### Search among crystals that contain oxygen for a target minimum direct gap

The aim is to find, among 13 crystals that contain oxygen, one with a minimum direct gap of 2.403 eV, within 0.100 eV. Candidates are calculated one after the other with LDA in GPAW.

Known values of the formation energy, from previous calculations, for all candidates:

<table>
<tr><th>candidate</th><th>formation energy (eV/atom)</th></tr>
<tr><td>Sr2TiSnO6 (P4mm)</td><td>-3.051</td></tr>
<tr><td>LaYAl2O6 (P-3m1)</td><td>-3.490</td></tr>
<tr><td>Zr3SiO8 (R-3m)</td><td>-3.499</td></tr>
<tr><td>In2Ge2O5 (P-3m1)</td><td>-1.324</td></tr>
<tr><td>ZnO (rock salt)</td><td>-1.590</td></tr>
<tr><td>ZrHf2Pb3O9 (P4/mmm)</td><td>-2.779</td></tr>
<tr><td>SrPtTeO6 (P312)</td><td>-1.799</td></tr>
<tr><td>Al3InO6 (R3)</td><td>-2.975</td></tr>
<tr><td>HfPbO3 (R3m)</td><td>-2.834</td></tr>
<tr><td>CdSnO3 (C2/m)</td><td>-1.639</td></tr>
<tr><td>BaZr2PbO6 (Pmm2)</td><td>-3.242</td></tr>
<tr><td>Ge2SnO6 (C222)</td><td>-1.659</td></tr>
<tr><td>SiGeSn2O8 (Cmm2)</td><td>-2.229</td></tr>
</table>

Previous results on crystals that contain oxygen indicate that the minimum direct gap is mostly smaller when the formation energy is higher. This trend directs the search.

The calculation for Zr3SiO8 comes first and yields 3.405 eV. Above target, so the next candidate is ZrHf2Pb3O9, with a higher formation energy of -2.779 eV/atom. It gives 2.345 eV. The search ends with this crystal.